This search asks which of 13 crystals that contain oxygen reaches an electronic permittivity of 3.78, within 0.10. We use r2SCAN in the unnamed code and calculate one candidate at a time.

Before starting, it helps to look at the minimum direct gap of the candidates, which earlier calculations have already provided.

| candidate | structure | minimum direct gap (eV) |
|---|---|---|
| Pb3O4 | Pbam | 1.9 |
| Sr4TiSnO8 | C2/m | 3.7 |
| Mg2GeSnO6 | C2/m | 3.2 |
| SiO2 | P3_121 | 6.9 |
| SiO2 | P3_221 | 6.9 |
| LiTaO3 | cubic perovskite | 3.7 |
| YTaO4 | C2/c | 4.8 |
| Mg2TiGeO6 | C2/m | 2.9 |
| PbSb2O6 | P-31m | 3.0 |
| Be4S3O | P-43m | 3.0 |
| LaYO3 | C2/m | 4.4 |
| Zr3HfO8 | C222 | 4.6 |
| GaI3O9 | P6_3 | 4.0 |

Our choice was guided by earlier results for crystals that contain oxygen, which show that those with a larger minimum direct gap mostly have a lower electronic permittivity.

1. We start with Mg2TiGeO6. Its electronic permittivity is 4.41.
2. Since we are above the target, we look for a larger minimum direct gap. For Sr4TiSnO8 it is 3.7 eV, and the result is 4.01.
3. That lies above the target, so we move to GaI3O9, which has a larger minimum direct gap of 4.0 eV. The calculation gives 3.84.

This crystal fulfils the target of 3.78. It is the one we were looking for, found after three runs.